## Minimum direct gap among crystals that contain antimony

Problem: which of 11 crystals that contain antimony has a minimum direct gap of 3.648 eV, to within 0.100 eV? We calculate the minimum direct gap with PBEsol in VASP, one candidate at a time. From earlier calculations we have the following values of volume per atom for the candidates.

```
candidate   structure  volume per atom (Å³)
AlGa2SbAs2         Cm                  24.7
Mg6SbPN2       P4/mmm                  15.3
AlGaSbP            Pm                  24.2
BaCaSb4O12      P-31m                  14.6
GaB3SbN3          R3m                  14.8
LaMg2SbO6         R-3                  12.9
B5Sb3As2         Imm2                  16.1
AlGa3Sb4         Amm2                  28.7
CaTiSb2S6          R3                  22.9
Sb4SeS5        P2_1/m                  24.0
BiSbTe2Se          Cm                  30.7
```

Previous results for crystals that contain antimony indicate that the minimum direct gap is mostly smaller when the volume per atom is larger. That helps us choose among the candidates.

The first candidate is AlGa3Sb4, and its minimum direct gap comes out as 0.158 eV.

As the value falls short of the target, the next candidate is chosen with a smaller volume per atom. This is LaMg2SbO6 (12.9 Å³), which yields 3.683 eV.

This crystal matches the target of 3.648 eV, and the search ends after two runs.